### Selecting among crystals that contain germanium by density

Among 13 crystals that contain germanium, we want the one whose density lies within 0.2 g/cm³ of 4.0 g/cm³. We calculate the density for one candidate at a time with PET-MAD-S 1.6, using UPET 0.3.1. The mean atomic mass is already known for every candidate and is listed below.

| candidate | structure | mean atomic mass (u) |
|---|---|---|
| Si5GeC4 | Imm2 | 26.1 |
| Zr4GeSb7 | Pm | 107.5 |
| Si4GeC3 | P-43m | 27.6 |
| Si3GeC4 | P3m1 | 25.6 |
| In2GeTe2S2 | I-4m2 | 88.8 |
| Cu2GeTe2S | P3m1 | 81.2 |
| Pt2SiGe | Pmma | 122.7 |
| Ti3AlGe2 | P6_3/mmc | 52.6 |
| GeSnPb2 | P3m1 | 151.4 |
| Zr2SiGe | Pmmm | 70.8 |
| Ge5Sn | P2_1 | 80.3 |
| Si2GeSn | R3m | 61.9 |
| GePb2Se3 | P-3m1 | 120.7 |

Earlier results for crystals that contain germanium show that those with a higher mean atomic mass mostly have a higher density. We use this to guide the choice of the next candidate.

Starting with Pt2SiGe, we obtain 13.2 g/cm³. That is above the target, so the next candidate should have a lower mean atomic mass: Si3GeC4, whose mean atomic mass is 25.6 u. It gives 4.0 g/cm³. This crystal meets the target of 4.0 g/cm³ within the tolerance, so it is the one we were looking for, found after two runs.